### The pressure at which GaIn5Sb6 (C2/m) reaches the wanted lattice parameter a

For GaIn5Sb6 (C2/m), we want a lattice parameter a of 13.3854 Å (within 0.0090 Å) and ask which pressure gives it. Calculations with MACE-MPA-0 in MACE were used to find out. The calculations could be done at 0, 0.5, 1 and 2 GPa only.

The run at 0 GPa comes out at 13.5542 Å.
Since pressure usually shortens the lattice parameters and our value was too high, it made sense to try 0.5 GPa next. That run gave 13.5064 Å.
Following a straight line through the two latest points, the target should be at roughly 1.77 GPa. At 2 GPa, the closest setting available, we get 13.3791 Å.
We stopped here, since this result is within the tolerance. In total the search took three runs.